Among 13 crystals that contain magnesium, we look for an elastic constant C13 of 80.2 GPa within 2.0 GPa. Candidates are run one after another, with MACE-MPA-0 in MACE 0.3.16. Here is the formation energy of each candidate, taken from earlier calculations.

```
candidate           formation energy (eV/atom)
MgGeS3 (R-3)                             -0.59
Mg4ZnO5 (I4/m)                           -2.56
Mg3Cd5SeS7 (P3m1)                        -0.93
Mg5ZnS6 (P4/mmm)                         -1.27
MgHfO3 (R-3)                             -3.33
Mg4HgO5 (R-3m)                           -2.28
MgZn5S6 (R3)                             -0.91
MgTi2Ga (I-4m2)                          -0.11
MgZnSn2Sb4 (I-4)                         -0.09
Mg2SnPBr3 (P4/mmm)                       -0.87
MgZnS2 (R3m)                             -1.10
MgZn4SeS4 (R3m)                          -0.90
Mg2Co (P6_222)                            0.03
```

In crystals that contain magnesium, a lower elastic constant C13 mostly goes with a higher formation energy, according to earlier results. This guides the search.

1. First candidate: Mg2Co, with 37.6 GPa.
2. The value is below the target. We move to a lower formation energy and try Mg4HgO5 (-2.28 eV/atom), which gives 74.5 GPa.
3. A line through the last two points suggests a formation energy of roughly -2.64 eV/atom. Among those left, Mg4ZnO5 is closest at -2.56 eV/atom and gives 102.2 GPa.

No crystal was found. The wanted formation energy should fall between -2.56 eV/atom and -2.28 eV/atom, going by the results and the rule behind the search. None of the remaining candidates falls there. Mg4HgO5 came closest, with 74.5 GPa. The target was 80.2 GPa.